We have 11 sheets that contain selenium and want the one whose ionisation energy is 4.0 eV, give or take 0.1 eV. Each candidate is calculated separately with LAK in VASP 6.6.1. The crystal structures were relaxed beforehand with rev-vdW-DF2, not with the method used for these values. Here are the band gaps of the candidates, taken from calculations done before:

```
candidate          form  band gap (eV)
ZrSe2          2 layers          0.824
PtSn3Se8   single layer          1.375
PdSeO3         2 layers          1.468
B2SeC          2 layers          0.868
CdPSe3         2 layers          2.063
Ge2SeS         2 layers          1.415
SnSe           2 layers          1.276
GeSe       single layer          1.373
WSe2       single layer          1.816
Sn2SeS         2 layers          1.147
Ge4TeSe3       2 layers          0.790
```

Earlier results for sheets that contain selenium show that those with a larger band gap mostly have a higher ionisation energy. That is a useful guide when choosing the next candidate.

Starting with SnSe, the result is 4.4 eV.

That is too high, so the next candidate should have a smaller band gap: Sn2SeS, with 1.147 eV. It gives 4.3 eV.

Too high. A smaller band gap should help, so B2SeC is next, with a band gap of 0.868 eV, and it gives 4.0 eV.

So this crystal is the one, found after three runs.